## Maximum gap near the Fermi level among phosphorus-doped crystals

The aim is to find, among 11 phosphorus-doped crystals, one with a maximum gap near the Fermi level of 0.34 eV within 0.05 eV. Candidates are calculated one after the other with PBEsol in GPAW.

Values of the change in volume per atom for all candidates were available from earlier calculations and are collected below.

```
candidate   crystal structure                     defect  change in volume (%)
ZrHfGe2O8                 I-4  P-doped, cell of 24 atoms                   9.3
Si11Ge                   Pmm2  P-doped, cell of 24 atoms                  −1.1
Si9Ge5                    R3m  P-doped, cell of 42 atoms                  −0.8
Cs6ZnSnS6                  Cm  P-doped, cell of 28 atoms                   0.2
Si3Ge                   P-4m2  P-doped, cell of 32 atoms                  −1.2
Zn2SeS                    R3m  P-doped, cell of 28 atoms                  −1.0
TiSi4C5                    Cm  P-doped, cell of 30 atoms                  −0.7
Ge6Te3SeS2                 P1  P-doped, cell of 24 atoms                  −1.6
ZrO2                 P4_2/nmc  P-doped, cell of 24 atoms                   8.3
Cd4Te3Se                  R3m  P-doped, cell of 32 atoms                  −1.1
Si6GeC5                    R3  P-doped, cell of 48 atoms                  −0.8
```

Among phosphorus-doped crystals, a larger change in volume per atom has mostly gone with a larger maximum gap near the Fermi level in earlier results, and the search uses this as a guide. A first calculation for P-doped Si3Ge gives 0.28 eV. Being below the target, this calls for a larger change in volume per atom. P-doped Si9Ge5, at −0.8 %, gives 0.33 eV. With a result inside the tolerance, this is the crystal sought, found after two runs.